# Target work function for MoSiSn (P3_212): search over thickness of a film with (0001) faces

At which thickness of a film with (0001) faces does the work function of MoSiSn (P3_212) come to 4.29 eV, within 0.01 eV? Calculations with r2SCAN in the unnamed plane-wave code are used to answer this. Calculations are available only at the following settings: 4.7, 7, 9.3 and 11.7 Å.

Run 1 is made at 9.3 Å and gives 4.27 eV. Being too low, and with the direction not yet known from one run, the result calls for a second run at 4.7 Å. This gives 4.46 eV.

Between 4.7 Å and 9.3 Å, where the target lies, the next run is made at 7 Å. It gives 4.29 eV. The deviation from the target is within the tolerance. The search therefore ends.